Among 14 crystals of space group Pm that contain sulfur, a density of 9.59 g/cm³, within 0.10 g/cm³, is sought. Each candidate is calculated in turn with rev-vdW-DF2 in Quantum ESPRESSO.

The candidates and their known mean atomic mass are as follows.

| candidate | mean atomic mass (u) |
|---|---|
| Ge4TeSeS2 | 70.2 |
| Pt2Te2SeS | 126.1 |
| Pb4TeSeS2 | 137.4 |
| Ge2Sn2TeSe2S | 87.5 |
| GeSnSeS | 75.6 |
| W2SeS3 | 90.5 |
| Ge3PbTe2SeS | 98.9 |
| Ge3PbTe3S | 105.0 |
| Sn2Pb2Se3S | 115.1 |
| Sn4TeSeS2 | 93.2 |
| W4Te5S3 | 122.5 |
| WMoSe2S2 | 83.6 |
| Sn4Te2Se3S2O | 87.3 |
| Ge2SeS | 64.1 |

Among crystals of space group Pm that contain sulfur, those with a higher mean atomic mass have mostly had a higher density in earlier results, and the search uses this.

Ge4TeSeS2 is calculated first and gives 4.95 g/cm³. The value lies below the target, so Pt2Te2SeS is chosen for its higher mean atomic mass, 126.1 u. It yields 9.57 g/cm³. With 9.57 g/cm³, Pt2Te2SeS meets the target.